The lattice parameter b of LuHfAlO5 (Amm2) depends on the pressure. Using MACE-MPA-0 in MACE 0.3.16, we search for the setting that brings it to 3.850 Å, within 0.002 Å. Runs are available at 0, 2, 4 and 6 GPa and at no other settings.

The first run, at 0 GPa, gives 3.865 Å. Because the current value is too high and pressure usually shortens the lattice parameters, the setting is moved accordingly. The run at 2 GPa gives 3.849 Å. Since this is within the tolerance, the search is complete. By interpolation, the setting giving exactly 3.850 Å is about 1.88 GPa.